The question is which of 9 crystals of three elements has a band gap of 4.0 eV, within 0.1 eV. The band gap is calculated with AM05 in SIESTA, one candidate at a time.

Values of the formation energy from earlier calculations are available for all candidates and are shown below.

```
candidate        formation energy (eV/atom)
SiPbO4 (Pmn2_1)                      −1.487
ZrHfO4 (P2_1)                        −3.545
MgZnO2 (R-3m)                        −2.064
BeCdO2 (P3m1)                        −1.598
ScGaN2 (P3m1)                        −1.203
ZnCd3Se4 (Amm2)                      −0.531
MoSiAs (P4/nmm)                      −0.331
Cd6Se5S (P3m1)                       −0.546
Ca2SbBr (P-6m2)                      −1.319
```

Earlier results for crystals of three elements point to a tendency for the band gap to be smaller when the formation energy is higher, and the search makes use of this. The calculation for ZnCd3Se4, the first candidate, yields a band gap of 0.8 eV. To bring the result up, a crystal with a lower formation energy is needed, and ZrHfO4, with a formation energy of −3.545 eV/atom, gives 4.0 eV. With this the result falls inside the tolerance, which identifies the crystal that was looked for.